Search over biaxial strain in the (001) plane for Ba2TiSnO6 (P4/mmm): the density should come to 6.514 g/cm³ within 0.010 g/cm³. Calculations: PBEsol, ABINIT. Only the settings -1, 0, +1 and +2 % are open for runs.

First run at 0 %: 6.693 g/cm³. The last result is too high, and stretching a crystal usually lowers its density. The next run therefore uses +1 % and gives 6.602 g/cm³. Drawing a straight line through the last two results gives about +2.0 %. +2 % is the nearest setting and yields 6.512 g/cm³. That lies close enough to the target of 6.514 g/cm³, and the search stops here after three runs.